Calculations with PBEsol in GPAW 26.7.0 were run to find the biaxial strain in the (010) plane that brings the volume per atom of SiGe2 (C2/m) to 22.280 Å³, within 0.030 Å³. At present, runs can be set up at -0.5, 0, +0.5 and +1 % only.

A first run at 0 % results in 21.931 Å³. It is known that stretching a crystal usually gives it more volume. As the current value is too low, the next setting is +1 %, and it gives 22.272 Å³. That is close enough to 22.280 Å³, so the search stops after two runs.